Searching crystals of two elements for a chosen longitudinal speed of sound

Here the target is a longitudinal speed of sound of 3.55 km/s, within 0.09 km/s. There are 11 crystals of two elements to choose from. We work through them one at a time with PBEsol in VASP.

Below is the mean nearest-neighbour distance for each candidate. These values come from earlier calculations.

```
candidate,mean nearest-neighbour distance (Å)
SrSi2 (R-3m),2.6981
YMg (P-6m2),3.3034
IrO2 (Pa-3),1.9956
Si7Ge (R3m),2.3567
ZnSe (zinc blende),2.4413
SrS2 (I4/mcm),2.4243
Hf2Hg (I4/mmm),3.0170
FeTe2 (Pnnm),2.5153
CoCu (P4/nmm),2.4292
TaW3 (P4_2/mmc),2.6134
NbPt3 (P6_3/mmc),2.7461
```

We use a rule from earlier results for crystals of two elements. A larger mean nearest-neighbour distance usually comes with a lower longitudinal speed of sound. This guides the choice. FeTe2 comes first. Its longitudinal speed of sound is 5.10 km/s. That is too high. So we pick a crystal with a larger mean nearest-neighbour distance: Hf2Hg, whose mean nearest-neighbour distance is 3.0170 Å. It gives 3.61 km/s. This is the crystal we were looking for.